Aim: find which of 9 crystals of four elements has a minimum direct gap of 0.81 eV, within 0.03 eV. The minimum direct gap is calculated with optB88-vdW in Quantum ESPRESSO 7.5, one candidate at a time. The structures used here come from a relaxation with PBEsol. That step came first. For every candidate, the mean atomic mass is known in advance. It is listed below.

```
candidate   structure  mean atomic mass (u)
GeSn4Te4Se        R3m                 113.7
Cd3TeSeS         Imm2                  96.0
Ba2ZnTeO6       Fm-3m                  56.4
Zn3TeSeS         Imm2                  72.5
K3BaSe2Br      P4/mmm                  70.4
K3BaSe2Cl      P4/mmm                  64.0
Sr2ZrTiO6        I4/m                  41.0
Ba4GeTe4Se        R3m                 121.1
ScAl2In2N5        R3m                  39.9
```

The choice uses a trend seen before in crystals of four elements. Crystals of this kind with a higher mean atomic mass mostly have a smaller minimum direct gap.

Start with Sr2ZrTiO6. The run gives 2.78 eV.

This is too high. The next choice is Ba4GeTe4Se, whose mean atomic mass is higher, at 121.1 u. It gives 0.81 eV.

It meets the target of 0.81 eV within the tolerance. The search stops after two runs.